## Matching a target Drude plasma energy across crystals of space group I4/mmm

The goal is a Drude plasma energy of 5.165 eV, within 0.100 eV, among 13 crystals of space group I4/mmm. We calculate candidates one by one with PBEsol in VASP. The table below lists the Fermi velocity of each candidate from earlier calculations.

```
candidate  mean Fermi velocity (×10⁵ m/s)
LuC2                                 10.2
ZrGa3                                 7.3
ScCu3                                 5.0
Cu3Si                                 8.9
Zr2Zn                                 3.3
TiIr3                                 3.8
LaC2                                  7.5
HfCd3                                 4.5
Ta2AlRu                               4.1
NbGe3                                 4.9
InCuPd2                              10.2
Ag3Pt                                 9.0
Zr2Cd                                 3.6
```

For crystals of space group I4/mmm, earlier results link a higher Fermi velocity to a higher Drude plasma energy in most cases, and we pick candidates accordingly.

1. The first candidate is LaC2, and its Drude plasma energy comes out as 5.829 eV.
2. This is too high, so we move to a crystal with a lower Fermi velocity: ScCu3, with 5.0 ×10⁵ m/s. It gives 4.992 eV.
3. Too low, so we pick ZrGa3, with a higher Fermi velocity of 7.3 ×10⁵ m/s, and get 5.066 eV.

So this crystal is the one we look for, found after three runs.